### Which of the crystals that contain niobium has the wanted density

Goal: find among 9 crystals that contain niobium one with a density of 7.975 g/cm³ within 0.200 g/cm³. Candidates are calculated one after another using SevenNet-0 in SevenNet. Known mean atomic mass of each candidate:

| candidate | structure | mean atomic mass (u) |
|---|---|---|
| Nb2VRu3Si3 | Amm2 | 69 |
| Ti2TaNbCo12 | I4/mmm | 67 |
| Hf3NbO8 | Pmm2 | 63 |
| TiNb7 | P2/m | 87 |
| ScNbO4 | Cmc2_1 | 34 |
| HfTa3Nb2N6 | Cm | 83 |
| Ba3SrNb2O9 | P6_3/mmc | 55 |
| Na2Li2Ta3NbO12 | R3 | 44 |
| BaSrTiNbO6 | P4mm | 46 |

Known trend for crystals that contain niobium: mean atomic mass and density mostly rise together. The choice of candidates follows this.

1. Starting candidate: Ba3SrNb2O9, with 5.307 g/cm³.
2. That is too low. Next comes a crystal with a higher mean atomic mass: Nb2VRu3Si3, at 69 u. It gives 7.857 g/cm³.

This crystal fits. The search is complete after two runs.